Matching a wanted density in Cs2PbCl6 (Fm-3m) by changing the biaxial strain in the (001) plane

You want to know what biaxial strain in the (001) plane brings the density of Cs2PbCl6 (Fm-3m) to 4.008 g/cm³, give or take 0.010 g/cm³. I find out with PET-MAD-S 1.6+D3(BJ) in UPET 0.3.1. Keep in mind that the setup allows -2.4, -1.2, 0, +1.2 and +2.4 % and nothing else.

The first result, at 0 %, is 4.042 g/cm³. At this point the result is too high, and stretching a crystal usually lowers its density. That points to +1.2 %, and the run there gives 4.003 g/cm³. That is within the tolerance, and the search stops here.